### Searching among crystals of space group R-3m for a given maximum zone-centre phonon frequency without LO shift

Our search covers 8 crystals of space group R-3m. The target is a maximum zone-centre phonon frequency without LO shift of 183.9 cm⁻¹ with a tolerance of 20.0 cm⁻¹. Each step is one calculation with PET-MAD-S 1.6 in UPET.

For every candidate, the bulk modulus is already known from earlier calculations. Here they are.

| candidate | bulk modulus (GPa) |
|---|---|
| Sc4AlN5 | 210 |
| In4AuIr | 86 |
| Y4Zn2CuIr | 74 |
| Sc4GaN5 | 212 |
| Ti4MoC5 | 250 |
| CdPbSe2 | 57 |
| Mg6As3P | 55 |
| Sc4InN5 | 197 |

A trend from earlier results guides the choice. Among crystals of space group R-3m, those whose bulk modulus is higher mostly have a maximum zone-centre phonon frequency without LO shift that is higher.

The search opens with CdPbSe2, whose maximum zone-centre phonon frequency without LO shift turns out to be 155.6 cm⁻¹.

The value is below the target. We therefore choose Y4Zn2CuIr, which has a higher bulk modulus of 74 GPa, and obtain 175.9 cm⁻¹.

This crystal meets the target of 183.9 cm⁻¹. The search took two runs.